## Effect of biaxial strain in the (100) plane on the mean nearest-neighbour distance of LiNiP2O7 (C2)

At what biaxial strain in the (100) plane does the mean nearest-neighbour distance of LiNiP2O7 (C2) come to 1.6046 Å, within 0.0007 Å? Calculations with PBEsol in the unnamed plane-wave code answer this. Values exist only at -1.6, -0.8, 0, +0.8 and +1.6 %, with no intermediate settings.

Run one, at 0 %, gives 1.6117 Å. With the current value too high, the search moves to -0.8 %, because stretching a crystal usually moves its atoms apart. This setting gives 1.6077 Å.

By a straight line through the two latest runs, the target lies at about -1.42 %, so -1.6 % is next, giving 1.6045 Å. The result matches the target of 1.6046 Å within the tolerance, so the search ends after three runs.